Target minimum optical phonon frequency among crystals of four elements

Among 11 crystals of four elements, one with a minimum optical phonon frequency of 68.8 cm⁻¹, within 3.0 cm⁻¹, was sought. Each candidate was calculated in turn with PET-OMAD-S in UPET 0.3.1.

Each candidate's bulk modulus, known from previous calculations, is shown in the table below.

| candidate | structure | bulk modulus (GPa) |
|---|---|---|
| ZrHfRu2Sb2 | R3m | 136.70 |
| Ga2InBi2Sb | P3m1 | 40.37 |
| Cd2Hg2SeS3 | P3m1 | 56.35 |
| InB7As3P5 | Cm | 128.91 |
| MgSnB2O6 | R-3 | 145.69 |
| HfTiSi4N8 | Pm | 170.23 |
| HgPb2TeS2 | P3m1 | 23.66 |
| Al2In4AsP5 | Pm | 68.18 |
| TaVMoC2 | R3m | 258.06 |
| SnPb2SeS2 | P-3m1 | 53.33 |
| Al4SbAs2P | Cm | 65.17 |

Previous results for crystals of four elements indicated that the minimum optical phonon frequency mostly rose with the bulk modulus, those with a higher bulk modulus having a higher minimum optical phonon frequency. The search followed this.

First, MgSnB2O6 was calculated: 211.4 cm⁻¹.

The result was too high. Next came HgPb2TeS2, with a lower bulk modulus of 23.66 GPa, which gave 26.1 cm⁻¹.

From the last two results, a linear estimate placed the target near a bulk modulus of 51.78 GPa. The candidate closest to this, SnPb2SeS2 with 53.33 GPa, gave 40.1 cm⁻¹.

A linear estimate from the last two results pointed to a bulk modulus of about 114.15 GPa. The nearest remaining candidate was InB7As3P5 (128.91 GPa), which gave 67.2 cm⁻¹.

This one fell within the tolerance and was taken as the result of the search for 68.8 cm⁻¹.